The question is which of 13 crystals that contain tantalum has a Debye temperature of 518 K, within 20 K. The Debye temperature is calculated with PET-OMAD-S in UPET 0.3.1, one candidate at a time.

The table below lists the mean nearest-neighbour distance of each candidate. These values come from earlier calculations.

| candidate | mean nearest-neighbour distance (Å) |
|---|---|
| HfTaMo2 (P4/mmm) | 2.7840 |
| Ti3TaNb2C6 (P2/m) | 2.1635 |
| Ti2TaBi (P4/mmm) | 2.8580 |
| Ta3VW2N6 (Pmm2) | 2.1582 |
| TiTa2Nb2C5 (Cm) | 2.1842 |
| Ta5Sb2As2 (C2/m) | 2.6757 |
| Ta2PC (P6_3/mmc) | 2.2932 |
| TaNbIr6 (P-6m2) | 2.7211 |
| TaAs2 (I4/mmm) | 2.7360 |
| TaNbAs2 (Cm) | 2.5953 |
| TaIr (P4/mmm) | 2.7833 |
| Li2TaVSe6 (R3) | 2.4237 |
| Ta10NbV (C2/m) | 2.7705 |

The choice of candidate relies on earlier results for crystals that contain tantalum. In those results, the Debye temperature is mostly lower where the mean nearest-neighbour distance is larger.

The first crystal tried is TaNbAs2, with a Debye temperature of 311 K. The value is too low. The next crystal, Ta2PC, has a smaller mean nearest-neighbour distance of 2.2932 Å. The result is 456 K. From a straight line through the last two results, the mean nearest-neighbour distance should be about 2.1640 Å. Ti3TaNb2C6, with 2.1635 Å, is the nearest one left. It gives 683 K. By a straight line through the last two results, the target lies near a mean nearest-neighbour distance of 2.2578 Å. The next candidate is TiTa2Nb2C5, with 2.1842 Å. It gives 583 K. The search stops with no crystal found. To fit, a crystal would need a mean nearest-neighbour distance of at least 2.1842 Å and at most 2.2932 Å. This follows from the results of four runs and from the rule used to pick candidates. No remaining candidate has such a mean nearest-neighbour distance. The nearest value came from Ta2PC, which has 456 K.